To identify, among 17 crystals that contain silicon, a crystal with a mean nearest-neighbour distance of 2.6076 Å to within 0.0400 Å, PET-OMAD-S calculations in UPET 0.3.1 are carried out for one candidate after another. The candidates, together with their mean atomic mass, already known, are set out below.

```
candidate             mean atomic mass (u)
HfTa2Si6 (C222)                         79
NbSiGeC (R3m)                           51
SiSn2Pb (Pmm2)                         118
SiGe4 (C2/m)                            64
SiGePbC (P3m1)                          80
Na2SiO3 (Cmc2_1)                        20
NbMo3SiC3 (Immm)                        56
Ca3SiO (Imma)                           33
CdSiP2 (I-42d)                          51
Si2SnN4 (P2_1/m)                        33
Si2SnO6 (C222)                          30
Si5Ge6Sn (Cm)                           58
Si3Sn2C3 (P3m1)                         45
Zr3Ti2Si3 (P6_3/mcm)                    57
Hf4Si3Ge (Cmmm)                        109
Pt2SiSn (Pmn2_1)                       134
Ta2SiGe3 (C2)                          101
```

The choice is guided by earlier results for crystals that contain silicon, in which the mean nearest-neighbour distance is mostly larger where the mean atomic mass is higher.

1. The calculation for SiSn2Pb, the first candidate, yields 2.7011 Å.
2. Being too high, the result points towards a lower mean atomic mass. The choice falls on Hf4Si3Ge (109 u), which gives 2.6963 Å.
3. As the result exceeds the target, the next candidate should have a lower mean atomic mass. Ta2SiGe3, with 101 u, yields 2.6059 Å.

This is the crystal that was sought, and the search ends after three runs.